Among 11 crystals of the CsCl type, a crystal is sought whose linear thermal expansion coefficient at 300 K is 44.18 ×10⁻⁶/K, within 1.00 ×10⁻⁶/K. Each candidate is calculated in turn with PET-OMAD-S, using UPET 0.3.1. Earlier calculations give the Debye temperature of each candidate, listed below.

```json
[
  {"candidate": "MgHg", "elastic Debye temperature (K)": 157.18},
  {"candidate": "SrLi", "elastic Debye temperature (K)": 187.39},
  {"candidate": "CaHg", "elastic Debye temperature (K)": 189.15},
  {"candidate": "ReW", "elastic Debye temperature (K)": 287.91},
  {"candidate": "SrHg", "elastic Debye temperature (K)": 161.64},
  {"candidate": "CsBr", "elastic Debye temperature (K)": 137.44},
  {"candidate": "ScZn", "elastic Debye temperature (K)": 359.52},
  {"candidate": "CsI", "elastic Debye temperature (K)": 120.94},
  {"candidate": "LuHg", "elastic Debye temperature (K)": 170.43},
  {"candidate": "YHg", "elastic Debye temperature (K)": 189.46},
  {"candidate": "HfRu", "elastic Debye temperature (K)": 344.64}
]
```

Earlier results for crystals of the CsCl type show that those with a higher Debye temperature mostly have a smaller linear thermal expansion coefficient at 300 K. This guides the choice of candidates. First, YHg is calculated, giving 16.16 ×10⁻⁶/K. The value lies below the target. The next candidate has a lower Debye temperature: CsI, at 120.94 K, which gives 43.52 ×10⁻⁶/K. This lies within the tolerance of the target, and the crystal is the one looked for. The search ends after two runs.